The task is to find which of 8 point defects in crystals that contain aluminium has a substitution energy of 1.54 eV, within 0.06 eV. The substitution energy is calculated for one candidate at a time, with PBE+D3(BJ) in the unnamed code. For each candidate, the distance to the site's neighbours is already known from previous calculations. The table collects these values.

| candidate | crystal structure | defect | mean distance to neighbours (Å) |
|---|---|---|---|
| Al4Se3S | P3m1 | Cd-doped, cell of 32 atoms | 2.61 |
| Al4TeSeS2 | P3m1 | Zn-doped, cell of 32 atoms | 2.62 |
| Al2SeS | P-6m2 | P-doped, cell of 72 atoms | 2.30 |
| NaAlTe2 | Amm2 | I-doped, cell of 36 atoms | 3.04 |
| Al3Tl3TeSe5 | Cm | Ge-doped, cell of 36 atoms | 2.71 |
| Al8Se7S | Cm | Pb-doped, cell of 32 atoms | 2.78 |
| Al3Ga5Se8 | P3m1 | Si-doped, cell of 64 atoms | 2.42 |
| AlGaIn2Se3S | P3m1 | Ge-doped, cell of 32 atoms | 2.59 |

Among point defects in crystals that contain aluminium, a larger distance to the site's neighbours mostly goes with a lower substitution energy. The search uses this to pick candidates. Si-doped Al3Ga5Se8 is calculated first. It gives 1.99 eV. The result is too high. So the search turns to a larger distance to the site's neighbours. The choice is Cd-doped Al4Se3S, at 2.61 Å. Its result is 1.44 eV. A straight line through the last two results puts the target at a distance to the site's neighbours of about 2.58 Å. Among the remaining candidates, Ge-doped AlGaIn2Se3S comes nearest, at 2.59 Å. It gives 1.65 eV. The search ends without a match. The results so far place the wanted distance to the site's neighbours between 2.59 Å and 2.61 Å. None of the untried candidates has a distance to the site's neighbours in that range. The closest result is that of Cd-doped Al4Se3S, at 1.44 eV. The search used three runs in total.